I ask at which strain along [010] under uniaxial stress the band gap of ZnCdSeS (Pm) reaches 0.852 eV, within 0.001 eV, and answer it with PBEsol calculations in GPAW. Before these calculations I relaxed the crystal structures with a different method, r2SCAN. The available settings are limited to -2, -1, 0, +1 and +2 %. No other settings can be run.

A first calculation at 0 % yields 0.814 eV. That is too low, and one run does not show which way to go, so I make a second run at +1 %. It gives 0.848 eV. I keep going the same way, to +2 %, since the last step did not go far enough. It yields 0.851 eV. This meets the target of 0.852 eV within the tolerance, so no further run is needed.